We want the pressure that brings the refractive index of CsCl (CsCl type) to 1.780, give or take 0.007. Calculations with PBEsol, run in Quantum ESPRESSO 7.5, are used to find it. For reference, the available settings are 0, 1.5, 3, 4.5 and 6 GPa, and no others.

A first calculation at 0 GPa comes out at 1.728. As the opening run used the end-most setting and the result was too low, the search can only go one way from here. 1.5 GPa gave 1.768. The last step went the right way but not far enough, so the next run is at 4.5 GPa, further on. It gives 1.829. Between 1.5 GPa and 4.5 GPa the value passes the target, so 3 GPa is tried next. Result: 1.801. Closing this one unmatched. 1.5 GPa is the closest result (1.768), but like its neighbour it sits outside the tolerance. Since 1.780 lies between the results for 1.5 GPa and 3 GPa, a straight-line estimate puts it at about 2.0 GPa.